Setting the strain normal to the plane of Pt4SiGe3 (Pm) by adjusting the biaxial strain in the (010) plane

The task is to find the biaxial strain in the (010) plane at which Pt4SiGe3 (Pm) has a strain normal to the plane of -1.16 %, to within 0.10 %. The strain normal to the plane is calculated with PBEsol in VASP 6.6.1. Only the settings -1, -0.5, +0.5 and +1 % are available for the runs, so the answer has to be one of these.

Starting at -0.5 %, we obtain 0.62 %. The value so far is too high. Since a crystal that is stretched in a plane usually gets thinner across it, the next setting to try is +0.5 %, which gives -0.62 %.

The linear estimate from the last two runs is about +0.94 %. The closest setting we can use is +1 %, and there the result is -1.22 %. The search is therefore complete after three runs, with the result within the tolerance.